A search over crystals of three elements for a chosen value of volume per atom

We have 10 crystals of three elements and want one with a volume per atom of 12.987 Å³, allowing 0.600 Å³. Calculations with PBE in VASP are made for one candidate at a time.

We start from the mean atomic mass of the candidates, known in advance and given in the following table.

| candidate | mean atomic mass (u) |
|---|---|
| SiGeSn (Pm) | 73.1 |
| AlBiO3 (C2/m) | 56.8 |
| Zr2TiO6 (P-3m1) | 36.3 |
| Cr4AlC3 (P6_3/mmc) | 33.9 |
| ZnSiAs2 (R3m) | 60.8 |
| Gd2CuO4 (I4/mmm) | 63.1 |
| Mn3Co3Ni4 (P4mm) | 57.6 |
| Sc3GaN4 (Pmmm) | 32.6 |
| Ag2SeS (R-3m) | 81.7 |
| LaSb2As3 (P-6m2) | 101.2 |

For crystals of three elements, earlier results suggest that mean atomic mass and volume per atom mostly rise together. A candidate with a higher mean atomic mass is therefore likely to have a larger volume per atom, and we choose accordingly.

Our first candidate, LaSb2As3, has a volume per atom of 26.852 Å³. The result is above the target. We therefore try AlBiO3, with a lower mean atomic mass of 56.8 u, and obtain 13.001 Å³. That is close enough to the target of 12.987 Å³, so this crystal is our answer.